### The biaxial strain in the (100) plane at which Ta2NbSi6 (C222) reaches the wanted strain normal to the plane

You wanted to know what biaxial strain in the (100) plane brings the strain normal to the plane of Ta2NbSi6 (C222) to 0.83 %, give or take 0.08 %. I ran PET-OMat-S calculations in UPET 0.3.1 to find out. I should mention that I'm limited to -1.6, -0.8, +0.8 and +1.6 %, and runs at any other setting aren't possible.

The first run, at −0.8 %, gave 0.41 %.

Because a crystal that is stretched in a plane usually gets thinner across it, a value that is too low tells you which side of the range to search. I therefore went to −1.6 % and got 0.83 %. That falls within the tolerance, so no further runs were needed.